Locating a given effective electron mass among crystals that contain gallium

Among 11 crystals that contain gallium, a crystal with an effective electron mass of 0.452 mₑ, to within 0.010 mₑ, was sought. Candidates were calculated one after another with r2SCAN, using GPAW. Before these calculations, the structures were relaxed with PBE. The table below gives the band gap of every candidate, as known from previous calculations.

| candidate | structure | band gap (eV) |
|---|---|---|
| Al5GaN6 | R3 | 4.26 |
| BaLaGaO4 | I4mm | 3.51 |
| Ga3In3AsP5 | P3m1 | 0.48 |
| Al3Ga2InN6 | Cm | 2.43 |
| Al2Ga2Sb3As | Cm | 0.63 |
| GaCuSeS | I2_12_12_1 | 0.69 |
| Li2AlGaO4 | C222_1 | 4.47 |
| Al4Ga2SbAs4P | C222 | 1.43 |
| AlGa2InO6 | P-3m1 | 2.56 |
| AlGa2InO6 | R3 | 3.06 |
| AlGa5As6 | Cm | 0.84 |

The choice of candidates was guided by earlier results for crystals that contain gallium, in which the effective electron mass was mostly larger where the band gap was larger.

AlGa2InO6 (R3) was calculated first, and its effective electron mass was found to be 0.255 mₑ. To raise the result, a candidate with a larger band gap was selected, namely Li2AlGaO4 (4.47 eV). It gave 0.455 mₑ. The crystal was therefore the one sought, and the search concluded.